### Candidate selection for a required substitution energy among magnesium-doped crystals that contain phosphorus

The task is to find which of 10 magnesium-doped crystals that contain phosphorus has a substitution energy of −0.75 eV, to within 0.05 eV. The substitution energy is calculated for one candidate at a time with MACE-MPA-0 in MACE 0.3.16. For each candidate, the change in volume per atom from previous calculations is tabulated below.

\begin{tabular}{lrrr}
\hline
candidate & crystal structure & defect & change in volume (\%) \\
\hline
Ga2In6As7P & Pm & Mg-doped, cell of 32 atoms & 0.9 \\
Al3In2AsP4 & R3m & Mg-doped, cell of 40 atoms & -0.5 \\
InP & rock salt & Mg-doped, cell of 32 atoms & -0.6 \\
In4SbAsP2 & R3m & Mg-doped, cell of 32 atoms & -0.7 \\
Al2AsP & R3m & Mg-doped, cell of 28 atoms & 2.0 \\
AlGaIn4P6 & Cm & Mg-doped, cell of 48 atoms & -0.5 \\
AlInP2 & P-4m2 & Mg-doped, cell of 32 atoms & 0.8 \\
GaInP2 & P-4m2 & Mg-doped, cell of 32 atoms & -0.7 \\
Al3GaSbAs2P & Pm & Mg-doped, cell of 32 atoms & 1.1 \\
AlGa2AsP2 & P3m1 & Mg-doped, cell of 24 atoms & 1.6 \\
\hline
\end{tabular}

For magnesium-doped crystals that contain phosphorus, previous results indicate that the substitution energy is mostly higher where the change in volume per atom is larger. The choice of the next candidate follows this trend.

Starting with Mg-doped AlGaIn4P6, the substitution energy comes out at −0.61 eV. Being too high, this points towards a smaller change in volume per atom. The candidate Mg-doped In4SbAsP2, with a change in volume per atom of −0.7 %, gives −0.72 eV. This crystal fits the target, and the search stops here.